This entry records a search for the biaxial strain in the (111) plane at which Li4TiNb3 (Im-3m) attains a minimum optical phonon frequency of 16 cm⁻¹ to within 1 cm⁻¹, using MACE-MPA-0 in MACE 0.3.16. For this question the available runs cover -3, -2, -1 and 0 % only.

The first run, at -1 %, gives 29 cm⁻¹.

This is too high, and since a single run does not show which way to go, a second one is made at -3 %, giving 38 cm⁻¹.

This went the wrong way. At 0 %, on the other side, the result is 16 cm⁻¹.

With this the result falls inside the tolerance, so no further runs are needed.